Finding a target effective electron mass among crystals that contain sulfur

Goal: an effective electron mass of 0.13 mₑ, to within 0.01 mₑ. The candidates are 12 crystals that contain sulfur. HSE06 calculations in the unnamed code are run for one at a time. Earlier calculations give the band gap of each candidate. The table lists them.

| candidate | band gap (eV) |
|---|---|
| InAuS2 (I-42d) | 0.382 |
| ZnS (zinc blende) | 3.297 |
| Zn3Be2SeS4 (I-4m2) | 3.868 |
| Hg3PbS4 (P-43m) | 1.188 |
| InCuSeS (Pm) | 0.922 |
| ScGa2InS6 (Imm2) | 1.100 |
| Zn3Hg2SeS4 (I-4m2) | 1.250 |
| MgCu2SiSe2S2 (Fmm2) | 2.402 |
| AlAgS2 (P3m1) | 2.842 |
| CdCu2SnSeS3 (Cm) | 1.078 |
| MgCdS2 (P3m1) | 3.017 |
| GaAg2BSe2S2 (C2) | 2.311 |

The choice is guided by earlier results. In crystals that contain sulfur, a larger band gap mostly comes with a larger effective electron mass.

Candidate one is ZnS. Its calculated effective electron mass is 0.20 mₑ. That is too high. So a crystal with a smaller band gap comes next: MgCu2SiSe2S2, whose band gap is 2.402 eV. It gives 0.23 mₑ. This goes against the rule of thumb. MgCu2SiSe2S2 moved the result away from the target. Other factors matter besides band gap. The search continues. Being too high, the value calls for a smaller band gap. For ScGa2InS6, with 1.100 eV, the result is 0.20 mₑ. Too high. We move to a smaller band gap and pick InAuS2 (0.382 eV). The result is 0.07 mₑ. Linear estimate: band gap near 0.713 eV. Of the remaining crystals, InCuSeS is closest (0.922 eV). The calculation gives 0.11 mₑ. The value is below the target. Next is CdCu2SnSeS3, with a larger band gap of 1.078 eV. It gives 0.14 mₑ. That is close enough to 0.13 mₑ. The search ends after six runs.